### GeSn (zinc blende): finding the biaxial strain in the (001) plane that gives a wanted mean nearest-neighbour distance

At what biaxial strain in the (001) plane does the mean nearest-neighbour distance of GeSn (zinc blende) reach 2.62 Å, within 0.01 Å? Calculations with r2SCAN in VASP were used to find out. Bear in mind that we can only look at -3, -1.5, 0, +1.5 and +3 %, since those are the settings for which runs can be done here.

Starting from 0 %, the first result is 2.65 Å. The value so far is too high. Since stretching a crystal usually moves its atoms apart, the next setting to try is -1.5 %, which gives 2.64 Å. From the last two runs, a linear estimate places the target at about -4.5 %. At -3 %, the closest available setting, the result is 2.62 Å. That meets the target within the tolerance, which ends the search after three runs.